To find which of 11 crystals of space group I4/mcm that contain tellurium reaches a mean nearest-neighbour distance of 2.8295 Å within 0.0100 Å, candidates are calculated in turn with PBEsol in VASP.

For all candidates, the mean atomic mass is known in advance, as shown below.

```
candidate  mean atomic mass (u)
LiInTe2                      94
TlBiTe2                     167
BaTe2                       131
NaAlTe2                      76
Tl5Te3                      176
ZnCdTe2                     108
SrTe2                       114
ZnGeTe2                      98
YTlTe2                      137
ZnSnTe2                     110
InSbTe2                     123
```

Previous work on crystals of space group I4/mcm that contain tellurium indicates that a higher mean atomic mass usually accompanies a larger mean nearest-neighbour distance. This relation helps decide which candidate to try next.

Starting with YTlTe2, we obtain 3.1167 Å.

Since the last result is too high, LiInTe2 is chosen next for its lower mean atomic mass of 94 u. The calculation gives 2.9595 Å.

The value is above the target. The next candidate therefore has a lower mean atomic mass: NaAlTe2, at 76 u, gives 2.8331 Å.

This crystal is therefore the one that was looked for, and the search ends here.